So, for LiAgO (I4/mmm), we're looking for the share of O replaced by S where the band gap comes out at 1.25 eV, within 0.02 eV. Each run is a revPBE+D3(BJ) calculation in SIESTA. One thing to keep in mind is that the structures were relaxed beforehand with a different method, PBE. Here the choice is fixed in advance: a run is possible at 0, 25, 50, 75 and 100 % and at no other setting.

We start at 100 % and get 2.08 eV.

Look at where we started: an end of the range, and the value was already too high. Only one direction is left, so we go to 50 %, which gives 1.24 eV.

Close enough to 1.25 eV, and the search ends after two runs.